**Finding the pressure that gives SrGeO3 (cubic perovskite) a chosen band gap**

For SrGeO3 (cubic perovskite), the band gap should reach 0.444 eV, within 0.040 eV. The pressure needed is found with WC in FLEUR. The crystal structures come from an earlier relaxation with r2SCAN. The choice is limited to 0, 5, 10 and 15 GPa, since runs are possible only there.

Starting at 0 GPa, the value is 0.149 eV. Too low at the end of the range: the first run leaves only one side to search. Running 10 GPa next gives 0.742 eV.

Through the last two results, a straight line meets the target at about 5.0 GPa, so the next run is at 5 GPa. It gives 0.457 eV. That is close enough to 0.444 eV. The search needed three runs in all.